At what pressure does the density of MoC (WC type) come to 8.663 g/cm³, to within 0.010 g/cm³? I looked for it with PBE, run in CP2K. The runs are limited to 0, 2.5, 5 and 10 GPa.

The first run, at 0 GPa, gives 8.629 g/cm³.

The current value is too low. The relevant fact here is that pressure raises the density. Following it, the next setting is 2.5 GPa. That run gives 8.689 g/cm³.

I ran out of settings to try. The target of 8.663 g/cm³ is bracketed by 0 GPa and 2.5 GPa, which sit next to each other. Neither result is close enough. The best available is 2.5 GPa, at 8.689 g/cm³. Drawing a straight line between the two results, the target would fall at about 1.4 GPa.